The question is simple to state: what shear strain between [010] and [001] gives NaLaZr2O6 (Imm2) a minimum direct gap of 3.836 eV, to within 0.004 eV? Calculations with PBE in Quantum ESPRESSO 7.5 provide the answer. The settings at which I am able to carry out runs are 0, +1.8, +3.6 and +5.4 %.

At 0 % the calculation gives 3.848 eV. My first run used a setting at the end of the range, and its value came out too high. Only settings on one side remain, so I try +1.8 % next, which gives 3.838 eV. That is close enough to the target of 3.836 eV, and I stop after two runs.